I now ask what strain along the line at right angles to a shortest lattice vector under uniaxial stress brings the minimum direct gap of GaTe (single layer) to 1.168 eV, allowing a tolerance of 0.020 eV. To find out, I carried out a series of PBE calculations in VASP. Calculations are available only at the following settings: 0, +1.5, +3 and +6 %.

At +1.5 %, the starting point, the result is 1.537 eV.

As the value is too high and its dependence on the setting is not yet known, I made a second run at +6 %. It gives 1.180 eV.

The result falls within the tolerance, and two runs were enough to reach it.